**Solution sheet: strain along [11-20] under uniaxial stress and the volume per atom of Gd2SeO2 (P-3m1)**

Task: find the strain along [11-20] under uniaxial stress at which Gd2SeO2 (P-3m1) has a volume per atom of 17.71 Å³, within 0.01 Å³. The runs use PBEsol in VASP. The choice of setting is limited to 0, +0.8, +1.6 and +2.4 %.

We begin at 0 % and get 17.54 Å³. The result is too low. Recall that stretching a crystal usually gives it more volume. We therefore try +0.8 % and get 17.59 Å³. From the last two runs, a straight line puts the target at about +2.72 %. The nearest setting is +2.4 %. There we get 17.71 Å³. This is within the tolerance. The search ends.